Films that contain cobalt: selection by maximum atomic spin moment

This search covers 11 films that contain cobalt. The target is a maximum atomic spin moment of 1.87 μB, within 0.06 μB, calculated with LDA in GPAW for one candidate at a time.

The table below lists the density of states near the Fermi level for each candidate, taken from earlier calculations.

```
candidate,crystal structure,film,DOS within 0.2 eV of the Fermi level (states/eV per atom)
FeCoRuSi(110),F-43m,4.0 Å,0.865
CoPd(10-10),P-3m1,4.5 Å,1.230
CoNi2CuPt2(001),–,"12 Å, Co at the surface",1.351
Co3Cu2(001),Immm,12.1 Å,1.222
Co4Cu(001),Immm,6.1 Å,1.014
CoIrRu(11-20),P3m1,6.6 Å,1.411
FeCo2Pt(010),C2/m,5.2 Å,1.174
CoRh(100),Pmmn,5.2 Å,1.593
Co2Pd(11-20),CdI2 type,5.1 Å,1.051
In2CoNi(110),P4/mmm,4.3 Å,1.258
MnCo2Si(110),Heusler,5.8 Å,0.834
```

The choice is guided by earlier results for films that contain cobalt: in these, a higher density of states near the Fermi level mostly accompanies a smaller maximum atomic spin moment.

For the first candidate, CoRh(100), the maximum atomic spin moment is found to be 1.77 μB. Since the result is too low, CoIrRu(11-20) is chosen next for its lower density of states near the Fermi level of 1.411 states/eV per atom. The result is 1.33 μB. The result for CoIrRu(11-20) moved away from the target, contrary to the rule of thumb. The density of states near the Fermi level therefore does not decide the matter alone. The search continues. Since the result is too low, Co3Cu2(001) is chosen next for its lower density of states near the Fermi level of 1.222 states/eV per atom. The result is 1.67 μB. The last two results, joined by a straight line, point to a density of states near the Fermi level near 1.111 states/eV per atom. The closest remaining candidate, Co2Pd(11-20) (1.051 states/eV per atom), gives 1.87 μB. This matches the target of 1.87 μB within the tolerance, so the search is complete.